The aim is to set the pressure so that GaCuO2 (R-3m) reaches a minimum direct gap of 1.869 eV, to within 0.010 eV. Calculations with PBEsol+D3 in SIESTA 5.4.2 are used for this. Runs are only possible at 0, 2.5, 5, 7.5 and 10 GPa.

At 0 GPa, the starting point, the value is 1.624 eV. Starting at an extreme setting gave a value that was too low. Only one direction is now open. The next run uses 5 GPa and returns 1.767 eV.

A linear estimate from the last two points puts the target near 8.6 GPa. We run at 7.5 GPa, the closest setting on offer, and get 1.834 eV. We have not gone far enough. The next run is at 10 GPa, a step further on. It returns 1.897 eV. The search ends without a match. Results for the neighbouring settings 7.5 GPa and 10 GPa bracket 1.869 eV, but neither is close enough. We keep 10 GPa, which gives 1.897 eV. A straight line between them meets the target near 8.9 GPa.